We determine, with PBEsol calculations in the unnamed code, the biaxial strain in the (001) plane that brings the volume per atom of MgNi3C (Pm-3m) to 11.021 Å³ within 0.020 Å³. Calculations are available only at -1, 0, +1 and +2 %.

The first run, at 0 %, gives 10.734 Å³. The value so far is too low. Since stretching a crystal usually gives it more volume, the next setting is +2 %, which gives 11.033 Å³. The result lies within the tolerance, so the search stops here. Interpolation between the runs places exactly 11.021 Å³ at about +1.92 %.